Calculations with MACE-MPA-0 in MACE are used to find, among 11 crystals of space group P4/mmm, one whose maximum zone-centre phonon frequency without LO shift equals 683.2 cm⁻¹ within 20.0 cm⁻¹. One candidate is calculated at a time.

The mean atomic mass of each candidate is already known and is listed below.

```
candidate  mean atomic mass (u)
CsCaI2Cl                  92.45
CoNiC2                    35.41
SrHfAl2O6                 41.61
LiHf2AlO6                 48.69
HfGeO4                    52.52
EuTiSO2                   52.78
La8Te3SO8                 82.71
Ba2TaOsO6                 74.18
AlGaRu2                   74.71
NaTiNb2O6                 35.27
ZrHfB2                    72.83
```

In earlier results for crystals of space group P4/mmm, the maximum zone-centre phonon frequency without LO shift was mostly lower when the mean atomic mass was higher. This tendency is used to select among the candidates.

Calculated first, EuTiSO2 has a maximum zone-centre phonon frequency without LO shift of 406.5 cm⁻¹. This result is too low. A crystal with a lower mean atomic mass is therefore next. This is NaTiNb2O6, with a mean atomic mass of 35.27 u. It gives 675.6 cm⁻¹. With this result the target of 683.2 cm⁻¹ is met within the tolerance, and this crystal is therefore the answer.